Search among crystals of space group Cm for a wanted minimum optical phonon frequency

Calculations with PET-OMAD-S in UPET 0.3.1 were run one candidate at a time to find which of 12 crystals of space group Cm had a minimum optical phonon frequency of 46.54 cm⁻¹, within 4.00 cm⁻¹. Earlier calculations had given the bulk modulus for every candidate. The values were as follows.

```
candidate,bulk modulus (GPa)
MgZn3Hg2Se6,54
In5AsP4,63
Ag2HgSnSe3S,52
Y2Sc4InN7,183
VW2Si3,208
Y3Sc2Al3N8,184
Mg6Se5S,48
Al3In3As2P4,68
AlGaPN,114
TaNb3Sb2As2,147
TaNbAsP,177
ScSbTe2S,23
```

Earlier results for crystals of space group Cm showed that those with a higher bulk modulus mostly had a higher minimum optical phonon frequency, and this guided the choice of candidates.

AlGaPN was taken first, and its minimum optical phonon frequency came out at 84.52 cm⁻¹. With the result too high, we chose Mg6Se5S, whose bulk modulus of 48 GPa was lower. Its calculation gave 44.12 cm⁻¹. With this result close enough to 46.54 cm⁻¹, the search among the crystals was complete.